The task is to find the biaxial strain in the (0001) plane at which Se (P3_121) has a strain normal to the plane of 0.80 %, within 0.20 %. The calculations use PBE+D3(BJ) in the unnamed code. The available settings are limited to -3, -1.5, +1.5 and +3 %.

The search begins at -3 %, which gives 1.75 %. So far the value is too high. It is known that a crystal that is stretched in a plane usually gets thinner across it. This points to +1.5 % as the next setting. The result is -0.78 %. By a straight line through the last two results, the target lies at about -1.3 %. The nearest setting available is -1.5 %. There the result is 0.85 %. This meets the target of 0.80 %. The search took three runs.